At what biaxial strain in its plane does the film height of GaTe (single layer) come to 4.98 Å, within 0.01 Å? I answered this with r2SCAN calculations in GPAW. In practice, runs were possible at the following settings and no others: -2, -1, 0, +1 and +2 %.

A first run was made at 0 %, and the result is 4.95 Å.
This is too low, and one run does not show which way to go, so a second run was made at -2 %. It gives 5.02 Å.
A linear estimate from the last two runs puts the target at roughly -0.9 %, so the next run was at -1 %, the closest setting available. It gives 4.98 Å.
This meets the target: at -1 % the value is 4.98 Å, after three runs in total.